Search over strain along [001] under uniaxial stress for a target volume per atom of Cd4SiSnO8 (I-4)

Calculations with PBE in SIESTA are used to find the strain along [001] under uniaxial stress at which the volume per atom of Cd4SiSnO8 (I-4) comes to 15.09 Å³, within 0.01 Å³. Only the settings -1.5, -0.75, 0, +0.75 and +1.5 % are available for the runs.

A first run was made at 0 %, giving 15.15 Å³. With the value so far being too high, the search is moved towards -0.75 %, because stretching a crystal usually gives it more volume. This run gives 15.12 Å³. Drawing a straight line through the last two results gives about -1.50 % for the target. At -1.5 %, the nearest setting available, 15.09 Å³ was found. The value is accepted, since it falls within the tolerance of the target. The search ends after three runs.